Search among crystals that contain tin for a specified volume per atom

This search concerns 12 crystals that contain tin, of which one with a volume per atom within 0.7 Å³ of 18.8 Å³ is to be found. Each candidate is evaluated separately in GPAW 26.7.0 with PBE.

The candidates and their previously known mean atomic masses are as follows.

```
candidate             mean atomic mass (u)
Si3GeSnC3 (P3m1)                     38.95
MgAg4Sn (F-43m)                      95.75
NaZnSn (P6_3/mmc)                    69.03
BaSrTiSnO6 (Pmm2)                    48.75
Ge3SnPb3C (Cm)                      121.28
TiSnO4 (Cmmm)                        38.43
Ba2Sn2Te3Se3 (P-6m2)                113.18
YSn2Pb (P4/mmm)                     133.38
ZrSnTe (P4/nmm)                     112.51
GeSn6C5 (Cm)                         70.41
Si5Ge4SnC2 (Cm)                      47.81
MgSnB2O6 (R-3)                       26.06
```

In earlier results for crystals that contain tin, the mean atomic mass and the volume per atom mostly rise together: a higher mean atomic mass goes with a larger volume per atom. This trend is used in selecting the next candidate.

1. A first calculation for BaSrTiSnO6 gave a volume per atom of 13.6 Å³.
2. As the last result is too low, GeSn6C5, with a higher mean atomic mass (70.41 u), was calculated next and gave 18.2 Å³.

This is within the tolerance of the target, so this crystal is the one sought, and the search was ended after two runs.